Search over strain along [001] under uniaxial stress for a chosen volume per atom of Cu2HgSiTeSeS2 (Cm)

The aim was to find the strain along [001] under uniaxial stress at which the volume per atom of Cu2HgSiTeSeS2 (Cm) reached 22.63 Å³, within 0.01 Å³. Calculations with HSE06 in the unnamed plane-wave code were used. Runs were possible only at 0, +1, +2 and +3 %.

At 0 %, the first run gave 22.47 Å³. The value so far was too low. Since stretching a crystal usually gives it more volume, the next run used +1 %, which gave 22.55 Å³.

A straight line through the last two runs reached the target at about +2.0 %. The nearest available setting, +2 %, gave 22.62 Å³. This was within the tolerance, and the search for 22.63 Å³ ended after three runs.